**Search among crystals of four elements for a target formation energy**

For 13 crystals of four elements, the question is which one has a formation energy of −1.86 eV/atom within 0.09 eV/atom. Runs use MACE-MPA-0 with MACE 0.3.16, one crystal at a time.

Earlier calculations give the mean nearest-neighbour distance of each candidate, listed below.

| candidate | mean nearest-neighbour distance (Å) |
|---|---|
| Ta2SbAsO8 (P1) | 1.92 |
| NaZr2BiO6 (Amm2) | 2.11 |
| Ta2Nb4C3N3 (Pc) | 2.24 |
| Zr4Ti3TaSi8 (Pm) | 2.53 |
| Ba10Al10InSn (Pmm2) | 3.19 |
| Zn5TeSe2S2 (R3m) | 2.44 |
| InCuSeS (Pmm2) | 2.41 |
| Mg4ZrHfO8 (C2/m) | 2.05 |
| PrInPdO4 (I4mm) | 2.17 |
| SnPb2SeS2 (P3m1) | 2.98 |
| MnCoPdPt (Pmmm) | 2.69 |
| YGaIn2P4 (Pmm2) | 2.69 |
| Mg8ZnCdO10 (P2/m) | 2.13 |

Within crystals of four elements, earlier data link a larger mean nearest-neighbour distance with a higher formation energy in most cases. This guides the choice, and the rule is not applied beyond crystals of four elements.

MnCoPdPt comes first and gives −0.17 eV/atom.

The result exceeds the target. Next is Mg4ZrHfO8, whose mean nearest-neighbour distance is smaller at 2.05 Å, and it gives −3.12 eV/atom.

Linear estimate: a mean nearest-neighbour distance of about 2.32 Å. The nearest remaining candidate, Ta2Nb4C3N3 (2.24 Å), gives −0.62 eV/atom.

Above target, so a smaller mean nearest-neighbour distance is needed. NaZr2BiO6, at 2.11 Å, gives −2.68 eV/atom.

Drawing a straight line through the last two results gives a mean nearest-neighbour distance near 2.16 Å. PrInPdO4, with 2.17 Å, is the closest left and gives −1.83 eV/atom.

This crystal is the one sought, and the search ends after five runs.